### A search over films with (10-10) faces for a set ionisation energy

This example searches among 13 films with (10-10) faces. The goal is an ionisation energy of 7.19 eV, within 0.10 eV. Each run calculates one candidate with PBEsol in SIESTA. Before these calculations, the structures had been relaxed with PBE. From earlier calculations, each candidate has a known band gap. The table gives them.

```
candidate           crystal structure                    film  band gap (eV)
Y2Sc4Al3N9(10-10)                   –   8 Å, Y at the surface          0.405
NbGaC2(10-10)                  P6_3mc                  11.9 Å          0.293
SiGe(10-10)                      R-3m         4.6 Å, H-capped          1.999
Sc2AlN3(10-10)                      –  8 Å, Sc at the surface          0.717
CdTe(10-10)                    P3_221                   9.3 Å          0.628
Rb2SnF6(10-10)                  P-3m1                  10.7 Å          5.019
Mg2CdO3(10-10)                  P-3m1                   5.4 Å          0.195
ScAl3O6(10-10)                  P-3m1                  10.9 Å          3.105
BN(10-10)                    wurtzite                  19.9 Å          3.747
SiC(10-10)                     P6_3mc        10.7 Å, H-capped          2.465
Sn2PbS3(10-10)                  P-3m1                  10.8 Å          0.418
ScAlN2(10-10)                    R-3m                   3.5 Å          1.558
Lu2Sc4Al3N9(10-10)                  –  8 Å, Lu at the surface          0.523
```

Among films with (10-10) faces, a larger band gap mostly goes with a higher ionisation energy. This is known from earlier results, and it guides our choice.

First we calculate NbGaC2(10-10). This gives 3.41 eV.

This is too low. So we pick a crystal with a larger band gap: BN(10-10), with 3.747 eV. It gives 6.48 eV.

Draw a straight line through the last two points. It meets the target near a band gap of 4.546 eV. The closest remaining candidate is Rb2SnF6(10-10) (5.019 eV). The result is 7.16 eV.

This crystal meets the target of 7.19 eV. We stop after three runs.